**Screening of crystals of space group R-3m by density**

A crystal with a density of 8.8 g/cm³ (tolerance 0.2 g/cm³) is sought among 12 crystals of space group R-3m. Each candidate is calculated in turn, using PBE in VASP.

Already available for all candidates is the mean atomic mass:

| candidate | mean atomic mass (u) |
|---|---|
| LuVGa2 | 91.34 |
| Hf3NbO | 128.88 |
| Bi3H2 | 125.79 |
| Mo2Si5 | 47.48 |
| La2Ta | 152.92 |
| B6N | 11.27 |
| MgZn2O3 | 33.84 |
| CsLaGe | 114.82 |
| Ta2Ag | 156.59 |
| Ge2N | 53.09 |
| MgSnO2 | 43.75 |
| TiC | 29.94 |

Among crystals of space group R-3m, earlier results indicate that a higher mean atomic mass mostly goes with a higher density. The choice of candidates was guided by this.

First run, TiC: density 4.9 g/cm³. Too low. Next is CsLaGe, whose mean atomic mass is higher (114.82 u). Result: 4.7 g/cm³. The result for CsLaGe moved away from the target, against the rule of thumb. The mean atomic mass is therefore not all that counts. The search is continued. Since the result is too low, Ta2Ag follows, its mean atomic mass being higher at 156.59 u. It gives 14.3 g/cm³. From a straight line through the latest two points, a mean atomic mass of about 132.66 u is expected. Hf3NbO (128.88 u) is calculated next: 8.8 g/cm³. This crystal is the one sought, and the search ends here.